# Finding the share of Li replaced by Cs that gives LiF (rock salt) the wanted mean nearest-neighbour distance

We want to know at what share of Li replaced by Cs the mean nearest-neighbour distance of LiF (rock salt) comes to 2.702 Å, give or take 0.050 Å. To find out, we run PBEsol in Quantum ESPRESSO 7.5. You can pick from 0, 25, 50, 75 and 100 %, and no other settings are possible for the runs.

The first run, at 100 %, gives 2.973 Å. The first run, at the outermost setting, gave a value that is too high. With that, the search can only move in one direction. Next comes 50 %, with a result of 2.725 Å. This is within the tolerance of the target, so the search stops here.